Which of 10 crystals of space group P4/mmm has a band gap of 0.4 eV, within 0.1 eV? We calculate the band gap one candidate at a time with HSE06 in VASP. Already known for all candidates is the mean atomic mass, shown below.

| candidate | mean atomic mass (u) |
|---|---|
| Sn2TeSe | 111 |
| GePbS2 | 86 |
| Mg2ZrSi2 | 39 |
| Li2BrF | 28 |
| CuAu | 130 |
| Sn2TeS | 99 |
| ScAlN2 | 25 |
| KScS2 | 37 |
| Ga2AsP | 61 |
| GaAs | 72 |

The choice is guided by earlier results for crystals of space group P4/mmm: those with a higher mean atomic mass mostly have a smaller band gap. First, Sn2TeSe is calculated: 0.2 eV. To raise the result, the next candidate has a lower mean atomic mass: Sn2TeS at 99 u, yielding 0.4 eV. This crystal is the one sought, and the search ends.